Among 11 crystals of space group Cmc2_1 that contain phosphorus, we look for one whose maximum zone-centre phonon frequency without LO shift comes to 439.8 cm⁻¹ within 30.0 cm⁻¹, calculating the maximum zone-centre phonon frequency without LO shift with PBEsol in the unnamed plane-wave code for one candidate after another. The volume per atom of each candidate is already known from earlier calculations and is listed in the following table.

| candidate | volume per atom (Å³) |
|---|---|
| Mg2PN3 | 10.83 |
| MoP2 | 14.36 |
| Ga3PN2 | 13.80 |
| Al3As2P | 22.00 |
| Al3P2N | 16.32 |
| Zn2PN3 | 10.39 |
| WP2 | 14.47 |
| Sr2ZnAsP | 25.35 |
| In3As2P | 27.22 |
| Li2PNO2 | 9.55 |
| Ga2BP3 | 16.75 |

Earlier results for crystals of space group Cmc2_1 that contain phosphorus show that those with a larger volume per atom mostly have a lower maximum zone-centre phonon frequency without LO shift. This guides the choice among the candidates.

We begin with Sr2ZnAsP, for which the calculation gives 259.9 cm⁻¹.

This is too low, so a crystal with a smaller volume per atom comes next: Al3As2P, whose volume per atom is 22.00 Å³. It gives 420.1 cm⁻¹.

The value lies within the tolerance, so this is the crystal the search was meant to find.